**Matching a wanted mean nearest-neighbour distance across crystals of two elements**

Calculations with r2SCAN in GPAW, one candidate at a time, look for a mean nearest-neighbour distance of 3.6133 Å within 0.0500 Å among 13 crystals of two elements.

The candidates with their known mean atomic mass:

```
candidate         mean atomic mass (u)
GaFe (CsCl type)                    63
Ba2Bi (I4/mmm)                     161
In3Ru (P4_2/mnm)                   111
Si7Ge (P-43m)                       34
TiAl3 (I4/mmm)                      32
WN (rock salt)                      99
TiTa (Pmmn)                        114
Ba2Sb (I4/mmm)                     132
ZnGa2 (fluorite)                    68
GeSn (wurtzite)                     96
Ba7Sr (Fm-3m)                      131
ReMo3 (P4/mmm)                     119
TiTa (P4/nmm)                      114
```

Previous results for crystals of two elements mostly pair a higher mean atomic mass with a larger mean nearest-neighbour distance, and candidates are chosen accordingly.

Starting with GeSn: mean nearest-neighbour distance 2.6477 Å. Below the target, so a higher mean atomic mass is tried next. Ba2Sb, at 132 u, gives 3.5821 Å. Match found after two runs: this crystal meets 3.6133 Å within tolerance.